At which strain along [0001] under uniaxial stress does the density of Mg2SiSnO6 (R3) reach 4.57 g/cm³, within 0.01 g/cm³? MACE-MPA-0 calculations in MACE answer this. Calculations are available only at -3, -1.5, 0, +1.5 and +3 %.

Starting at 0 %, the value is 4.67 g/cm³. The current value is too high, and stretching a crystal usually lowers its density. This points to +3 % as the next setting. It gives 4.58 g/cm³. That result meets the target of 4.57 g/cm³ within the tolerance. The search stops after two runs.